## Screening crystals of space group P-3m1 by density

Target: a density of 5.703 g/cm³, within 0.100 g/cm³. Candidates: 9 crystals of space group P-3m1. Method: PBEsol in VASP 6.6.1, one calculation per candidate.

Already known for all candidates is the mean atomic mass, listed below.

```
candidate  mean atomic mass (u)
Mg                           24
Si                           28
TiSi                         38
TiAg2S3                      60
Be2Sb3P                      69
KBr                          60
SrMn2P2                      52
GeSb4Te4                    119
CaMn2P2                      42
```

The choice is guided by a trend seen earlier for crystals of space group P-3m1: those with a higher mean atomic mass tend to have a higher density.

We start with GeSb4Te4. Its density comes out at 6.627 g/cm³. Too high, so the next pick has a lower mean atomic mass. That is Be2Sb3P, at 69 u, and it comes out at 5.972 g/cm³. A straight line through the last two results puts the target at a mean atomic mass of about 48 u. Of the crystals left, SrMn2P2 comes nearest, at 52 u, and gives 4.949 g/cm³. Since the value falls short, we turn to TiAg2S3, with a higher mean atomic mass of 60 u. The result is 5.696 g/cm³. This crystal fits the target, and the search ends here.